Among 9 crystals that contain gallium, a crystal is sought whose minimum direct gap is 0.467 eV, to within 0.080 eV. For this purpose the minimum direct gap is calculated candidate by candidate with TM using VASP 6.6.1. Relaxation of the crystal structures had been carried out with HSE06 before the present calculations were made. The table below lists the known mean atomic mass of each candidate.

```json
[
  {"candidate": "GaAlP2 (P3m1)", "mean atomic mass (u)": 39.7},
  {"candidate": "Al4GaAsP4 (Cm)", "mean atomic mass (u)": 37.6},
  {"candidate": "SrAlGaS4 (P4/nbm)", "mean atomic mass (u)": 44.7},
  {"candidate": "NbGaO4 (P2/c)", "mean atomic mass (u)": 37.8},
  {"candidate": "GaBiTeO6 (P312)", "mean atomic mass (u)": 55.8},
  {"candidate": "AlGaTeS2 (Pmm2)", "mean atomic mass (u)": 57.7},
  {"candidate": "Ga2O3 (Pbcn)", "mean atomic mass (u)": 37.5},
  {"candidate": "GaAlAs2 (P3m1)", "mean atomic mass (u)": 61.6},
  {"candidate": "GaAlSb2 (P3m1)", "mean atomic mass (u)": 85.1}
]
```

For crystals that contain gallium, a higher mean atomic mass has mostly been found to go with a smaller minimum direct gap in earlier results, and the choice of the next candidate is guided accordingly.

1. The search begins with GaAlP2, and its minimum direct gap is found to be 1.746 eV.
2. This result is too high, so a crystal with a higher mean atomic mass is taken next: AlGaTeS2, with a mean atomic mass of 57.7 u. It gives 2.580 eV.
3. The calculation for AlGaTeS2 leads away from the target, contrary to the rule of thumb. Other factors besides the mean atomic mass must be involved, and the search is resumed. Since the value exceeds the target, a candidate with a higher mean atomic mass is chosen, namely GaAlSb2 (85.1 u). The calculation yields 0.428 eV.

This crystal meets the target of 0.467 eV within the tolerance and is thus the one that was sought. The search required three runs.